Calculations with HSE06 in PySCF 2.15.1 were used to determine at which pressure the minimum direct gap of CaTe (rock salt) came to 3.46 eV, within 0.02 eV. These calculations were based on structures that had earlier been relaxed with PBEsol. The calculations were restricted to the settings 0, 2, 4, 6 and 8 GPa, and no other values were accessible.

Starting at 0 GPa, the first result was 3.54 eV. Since the first run was at the limit of the range and gave too high a value, every remaining candidate lay on one side of it. The following run used 4 GPa and returned 3.37 eV.

A straight line through the last two runs reached the target at about 1.9 GPa. The nearest available setting was 2 GPa, which gave 3.46 eV. At 2 GPa the result, 3.46 eV, met the target, so no further runs were needed beyond these three runs.